Which of 8 crystals that contain arsenic has a minimum direct gap of 1.007 eV within 0.040 eV? Candidates are calculated one after the other with HSE06 in VASP 6.6.1. The calculations were performed on structures previously relaxed with r2SCAN.

The table below gives the mean atomic mass for each candidate.

```
candidate           mean atomic mass (u)
Al5SbAs2P2 (Imm2)                     47
In5As4P (I-4m2)                       90
Ga4SbAs3 (Cm)                         78
Al3GaSbAs3 (R3m)                      62
CsMg4AsN2 (P4/mmm)                    42
AlGaIn2AsP3 (Amm2)                    62
Al4SbAs3 (Amm2)                       57
Ga6AsN5 (P31m)                        47
```

Among crystals that contain arsenic, a higher mean atomic mass has mostly been found together with a smaller minimum direct gap in earlier results. This trend is used to select candidates.

The search starts with CsMg4AsN2, which gives 1.154 eV. Too high. Moving to a higher mean atomic mass, the next run is Al5SbAs2P2 (mean atomic mass 47 u), with a result of 1.759 eV. Contrary to expectation, Al5SbAs2P2 lies further from the target. Factors other than the mean atomic mass evidently matter, and the search goes on. Since the value is above the target, Ga4SbAs3 is chosen next for its higher mean atomic mass of 78 u. It yields 0.871 eV. The result falls short of the target. The next candidate has a lower mean atomic mass: Al3GaSbAs3 (62 u), which gives 1.027 eV. With this result the target of 1.007 eV is met. This is the crystal sought.